**Screening crystals that contain lanthanum for a target value of Young's modulus**

We seek, among 12 crystals that contain lanthanum, a crystal with a Young's modulus of 90.0 GPa to within 9.0 GPa. Each candidate is calculated in turn with PBEsol, using VASP. Earlier calculations provide the formation energy for every candidate, as collected below.

```
candidate   structure  formation energy (eV/atom)
LaScAl4         F-43m                     -0.4428
CaLaTiAlO6      F-43m                     -3.3372
La4As3P         Pm-3m                     -1.5404
LaYSi2O7           C2                     -3.3083
La3AlC          Pm-3m                     -0.1699
LaEuO3           P3m1                     -3.2504
LaAlInN3         P3m1                     -0.6274
LaLuAl2O6       Fm-3m                     -3.3187
NaLaHf2O6      P4/mmm                     -3.3561
La4Sb3As        Pm-3m                     -1.2938
NaLaS2           R-3m                     -1.8599
La3InN          Pm-3m                     -0.9426
```

Earlier results for crystals that contain lanthanum show that those with a higher formation energy mostly have a lower Young's modulus. This guides the choice among the candidates.

For the first candidate, CaLaTiAlO6, the Young's modulus is found to be 298.4 GPa. Since the result exceeds the target, we turn to a higher formation energy and take LaScAl4, with -0.4428 eV/atom, which gives 111.4 GPa. Being too high, this points towards a higher formation energy. The candidate La3AlC, with a formation energy of -0.1699 eV/atom, gives 87.2 GPa. With this value inside the tolerance, the crystal in question has been found.